## TiFe (CsCl type): share of Ti replaced by V required for a given lattice parameter a

Task: find the share of Ti replaced by V that brings the lattice parameter a of TiFe (CsCl type) to 4.1383 Å (tolerance 0.0050 Å). Method: PET-OMat-S, program: UPET. Runs can be carried out at 0, 33.3, 66.7 and 100 % and at no other setting.

First run: 100 %, result 4.0693 Å.

The first run lies at a limit of the range, and its result is too low. Only one direction is left. The run at 33.3 % gives 4.1366 Å.

This meets the target 4.1383 Å within the tolerance. The search ends, having taken two runs.